For Y5Si3C (P6_3/mcm), the strain along [1-100] under uniaxial stress that gives a volume per atom of 22.34 Å³ within 0.02 Å³ is determined with PBE, using the unnamed plane-wave code. Runs are restricted to 0, +1.2, +2.4 and +3.6 %.

The search is started at +3.6 %, where 22.50 Å³ is obtained. Because stretching a crystal usually gives it more volume, and the value so far is too high, the search was moved to +1.2 %. A value of 22.22 Å³ was found. A straight line through the last two runs reaches the target at about +2.2 %. The nearest available setting, +2.4 %, gives 22.35 Å³. The result is close enough to 22.34 Å³, so the search is ended. In total, three runs were made.